Target: a mean nearest-neighbour distance of 1.9229 Å (within 0.0008 Å) for Si3SnC4 (P3m1). The biaxial strain in the (0001) plane is varied and each setting is calculated with PET-OMat-S in UPET 0.3.1. The answer is limited to the computed settings, which are 0, +1, +2 and +3 %.

Starting at 0 %, the run gives 1.9166 Å. The value so far is too low. Since stretching a crystal usually moves its atoms apart, the next run uses +2 %, which gives 1.9246 Å. With the target between the values at 0 % and +2 %, +1 % is tried next and gives 1.9206 Å. Neither +1 % nor +2 %, two neighbouring settings, gives a result within the tolerance, although the target of 1.9229 Å lies between them. Setting +2 % is closer, with 1.9246 Å. The target would be reached at about +1.6 % on a straight line between the two.